Here is how I searched the 16 crystals that contain sulfur for one with a minimum direct gap of 1.16 eV, to within 0.09 eV. Each minimum direct gap was calculated separately with rVV10 in Quantum ESPRESSO. The table below lists the mean nearest-neighbour distance of each candidate, taken from earlier calculations.

<table>
<tr><th>candidate</th><th>mean nearest-neighbour distance (Å)</th></tr>
<tr><td>AsH5C4SO4 (P-1)</td><td>1.2856</td></tr>
<tr><td>WMoTe3S (P3m1)</td><td>2.6710</td></tr>
<tr><td>SnBiSbS4 (R3m)</td><td>2.8167</td></tr>
<tr><td>PbAs2Te2S2 (R-3m)</td><td>2.8526</td></tr>
<tr><td>PbS (rock salt)</td><td>3.0030</td></tr>
<tr><td>ZrS3 (P2_1/m)</td><td>2.3711</td></tr>
<tr><td>MoS2 (R3m)</td><td>2.4355</td></tr>
<tr><td>WSeS (P-3m1)</td><td>2.4876</td></tr>
<tr><td>MoS2 (P6_3/mmc)</td><td>2.4355</td></tr>
<tr><td>HgPbS2 (P3m1)</td><td>2.6679</td></tr>
<tr><td>HfPtS4 (P2/m)</td><td>2.4822</td></tr>
<tr><td>MgSnS2 (P4/nmm)</td><td>2.6234</td></tr>
<tr><td>Pb2SeS (P4/nmm)</td><td>3.0181</td></tr>
<tr><td>MoTeS (R3m)</td><td>2.5632</td></tr>
<tr><td>PH5C4SO4 (P-1)</td><td>1.2696</td></tr>
<tr><td>WS2 (P6_3/mmc)</td><td>2.4405</td></tr>
</table>

Among crystals that contain sulfur, a larger mean nearest-neighbour distance has mostly gone with a smaller minimum direct gap in earlier results, which helped decide which candidate to try.

I started with MoS2 (P6_3/mmc), whose minimum direct gap came out at 1.55 eV. Since the result was above the target, I moved to WMoTe3S, with a larger mean nearest-neighbour distance of 2.6710 Å, and got 0.63 eV. The last two results, joined by a straight line, point to a mean nearest-neighbour distance of about 2.5353 Å. Among the remaining crystals MoTeS is closest, with 2.5632 Å, and it gave 1.31 eV. From a straight line through the last two results I estimated a mean nearest-neighbour distance of about 2.5870 Å, and MgSnS2, at 2.6234 Å, was the closest one still untried. Its result was 1.14 eV. That makes this crystal the one being looked for, and the search stops here.